Sought is the biaxial strain in the (11-20) plane at which Sn2SeS3 (P3m1) has a volume per atom of 23.87 Å³, within 0.10 Å³. Calculations with PBE+D3(BJ) in GPAW 26.7.0 are used. Calculations can be carried out only at -3, -1.5, 0, +1.5 and +3 %.

The calculation at 0 % yields 23.28 Å³. It is known that stretching a crystal usually gives it more volume. With the current value too low, +1.5 % was therefore chosen next, and 23.86 Å³ was obtained. With this, 23.87 Å³ is matched within the tolerance after two runs, and the search is closed.